### Finding a crystal with a given density of states near the Fermi level among crystals with the half-Heusler structure

Among 11 crystals with the half-Heusler structure, which one has a density of states near the Fermi level of 0.511 states/eV per atom, within 0.020 states/eV per atom? To answer this, we calculate the density of states near the Fermi level with LDA in ABINIT, one candidate after another. Earlier calculations give the mean nearest-neighbour distance for every candidate. The following table lists them.

\begin{tabular}{lr}
\hline
candidate & mean nearest-neighbour distance (Å) \\
\hline
VRuSi & 2.43 \\
MgPdBi & 2.76 \\
InNiBi & 2.72 \\
LiMgBi & 2.77 \\
LiInGe & 2.69 \\
CdAgSb & 2.81 \\
MgAgSb & 2.77 \\
InNiSn & 2.63 \\
CaAuSb & 2.87 \\
InIrP & 2.60 \\
MgNiBi & 2.65 \\
\hline
\end{tabular}

Among crystals with the half-Heusler structure, a larger mean nearest-neighbour distance mostly goes with a lower density of states near the Fermi level. We use this to guide the search.

The starting candidate is CdAgSb. The value obtained is 0.306 states/eV per atom. The value is too low. A smaller mean nearest-neighbour distance is called for, so MgPdBi comes next (2.76 Å). The result is 0.370 states/eV per atom. Drawing a straight line through the last two points, we expect the target at a mean nearest-neighbour distance of roughly 2.65 Å. We take MgNiBi (2.65 Å), the nearest remaining. The result is 0.462 states/eV per atom. On a linear estimate, the target corresponds to a mean nearest-neighbour distance of about 2.59 Å. The nearest remaining candidate is InIrP, with a mean nearest-neighbour distance of 2.60 Å. It yields 0.502 states/eV per atom. The result matches the target of 0.511 states/eV per atom. This crystal is the one sought.